For TaN (WC type), the question is which biaxial strain in the (0001) plane brings the density to 15.18 g/cm³ within 0.05 g/cm³. Calculations with PBE in VASP were used to find out. The calculations were limited to the settings -1.5, 0, +1.5 and +3 %. Any answer therefore refers to one of these values rather than to a point in between.

Starting at 0 % gives a value of 14.79 g/cm³. It is known that stretching a crystal usually lowers its density. As the result up to this point was too low, this pointed towards -1.5 %, which gave 15.16 g/cm³. This is close enough to 15.18 g/cm³ to meet the tolerance, and so the search ended.